Which of the 9 crystals that contain zinc reaches a band gap of 1.39 eV, within 0.05 eV? The candidates are calculated in turn with r2SCAN+D3(BJ), using the unnamed plane-wave code. All structures were first relaxed with PBE, and the calculations were then performed on them. For all candidates, the mean atomic mass is known in advance:

```
candidate	mean atomic mass (u)
Zn2Hg3Te3Se2 (R3m)	127.3
Zn3CdO4 (P3m1)	46.6
ZnHg2Te3 (C2)	141.6
ZnHg2Se3 (C2)	117.2
MgZn7O8 (Pm)	38.1
ZnCd2HgSe4 (Cm)	100.8
Zn2Cd2Te3Se (R3m)	102.2
Zn2Cd3S5 (Cm)	62.8
Mg3Zn4CdO8 (Pm)	35.9
```

For crystals that contain zinc, earlier results indicate that a higher mean atomic mass mostly goes with a smaller band gap, and the choice of candidates is guided by this.

1. We begin with Zn3CdO4, which gives 0.58 eV.
2. Too low. We move to a lower mean atomic mass and take Mg3Zn4CdO8, whose mean atomic mass is 35.9 u. The result is 1.68 eV.
3. According to a straight line through the last two points, the target lies at a mean atomic mass of about 38.7 u. The remaining candidate closest to this is MgZn7O8 (38.1 u), giving 1.42 eV.

The result falls within the tolerance, and the search among the crystals stops here after three runs.